# A search for band gap among crystals that contain sulfur

Which of 10 crystals that contain sulfur has a band gap of 1.04 eV, within 0.04 eV? The band gap is calculated with AM05 in VASP, one candidate at a time.

The table below shows each candidate's formation energy, as found in earlier calculations.

| candidate | structure | formation energy (eV/atom) |
|---|---|---|
| Pb7Se3S4 | R3m | −0.520 |
| Ge2SeS | P4/mmm | −0.183 |
| VCu3Se2S2 | Cmm2 | −0.526 |
| Pb7Se3S4 | R-3m | −0.520 |
| Cd4Se3S | Pm-3m | −0.444 |
| VCu3S4 | P-43m | −0.577 |
| Hg5Se2S3 | I-4m2 | −0.171 |
| Sn2SeS | P4/mmm | −0.387 |
| ZrS2 | Pca2_1 | −1.416 |
| TiS2 | Pca2_1 | −1.086 |

In earlier results for crystals that contain sulfur, a smaller band gap mostly came with a higher formation energy, so the formation energy serves as a guide.

1. The search opens with VCu3Se2S2, and the result is 0.88 eV.
2. That is too low, so a crystal with a lower formation energy is next: VCu3S4, whose formation energy is −0.577 eV/atom. It gives 1.05 eV.

This crystal meets the target, so the search is done.